# Finding the biaxial strain in the (001) plane that gives Al5Sb3As2 (I-4m2) a target volume per atom

The goal is a volume per atom of 26.84 Å³, within 0.02 Å³, for Al5Sb3As2 (I-4m2), and the setting we vary is the biaxial strain in the (001) plane. All runs use PBE+D3(BJ) in CP2K. Because runs can only be done at 0, +0.5, +1 and +1.5 %, the question has to be settled at one of these settings.

Starting from 0 %, the result is 26.59 Å³.

Our current value is too low. Physics points the way here: stretching a crystal usually gives it more volume. Following that, we moved to +1 % and obtained 26.85 Å³. This meets the tolerance, and the search is finished.